### Selecting a crystal by its effective hole mass from among crystals of space group P3m1

Calculations with PBE in VASP are used to identify which of 9 crystals of space group P3m1 has an effective hole mass of 0.481 mₑ, to within 0.030 mₑ. They are done one candidate at a time.

Earlier calculations give the band gap for each candidate, as shown below.

| candidate | band gap (eV) |
|---|---|
| Sc3Al2InN6 | 1.7 |
| Al5InN6 | 1.4 |
| Al5GaAs6 | 1.2 |
| GeSn2Te2Se | 0.4 |
| Sc3In3B2N8 | 0.4 |
| Ga5InAs3P3 | 0.5 |
| ZnCd3Se4 | 0.6 |
| Mg3HgS4 | 1.3 |
| Sc3AlIn2N6 | 1.5 |

Earlier results for crystals of space group P3m1 show that those with a larger band gap mostly have a larger effective hole mass. This guides the choice of the next candidate.

We begin with GeSn2Te2Se, which gives 0.148 mₑ. This is too low, so a crystal with a larger band gap is chosen next: Al5GaAs6, with a band gap of 1.2 eV. It gives 0.206 mₑ. The result falls short of the target. The next candidate therefore has a larger band gap: Sc3AlIn2N6 (1.5 eV), which gives 0.869 mₑ. The last two results indicate, by a linear estimate, a band gap of roughly 1.3 eV. Among those left, Mg3HgS4 with 1.3 eV is nearest, and its result is 0.480 mₑ. This crystal is therefore the one that was sought, and the search ends here.